Target: a surface energy of 2.585 J/m² within 0.090 J/m², among 10 films with (100) faces that contain molybdenum. Each candidate is calculated in turn with PBE in VASP 6.6.1.

The mean nearest-neighbour distance of the candidates, from earlier calculations:

\begin{tabular}{lrrr}
\hline
candidate & crystal structure & film & mean nearest-neighbour distance (Å) \\
\hline
WMoN2(100) & Pnnm & 7.4 Å & 2.11 \\
Co2MoB4(100) & Immm & 7.6 Å & 1.92 \\
MoSO(100) & Cmmm & 13.8 Å & 2.08 \\
CrMoO4(100) & Cmmm & 6.5 Å & 1.87 \\
IrMo(100) & Pmma & 11.1 Å & 2.67 \\
VNi4Mo(100) & C2/m & 6.3 Å & 2.50 \\
TiMoC(100) & I-4m2 & 8.5 Å & 2.05 \\
VPt4Mo(100) & C2/m & 4.2 Å & 2.73 \\
PtMo(100) & Pmma & 9.0 Å & 2.67 \\
TaMo(100) & Cmmm & 8.1 Å & 2.68 \\
\hline
\end{tabular}

Among films with (100) faces that contain molybdenum, those with a larger mean nearest-neighbour distance have mostly had a higher surface energy in earlier results, which guides the search.

For TiMoC(100), the first candidate, surface energy is 2.122 J/m².

Below the target, so a larger mean nearest-neighbour distance is tried next. WMoN2(100), at 2.11 Å, gives 1.935 J/m².

For WMoN2(100) the value went the wrong way, so mean nearest-neighbour distance is not the only factor. Continuing. Since the target is undershot, the next candidate is VNi4Mo(100), whose mean nearest-neighbour distance is larger at 2.50 Å, and it returns 2.233 J/m².

Since the result falls short, the next pick has a larger mean nearest-neighbour distance: IrMo(100) at 2.67 Å, yielding 2.523 J/m².

Match found after four runs: this crystal meets 2.585 J/m² within tolerance.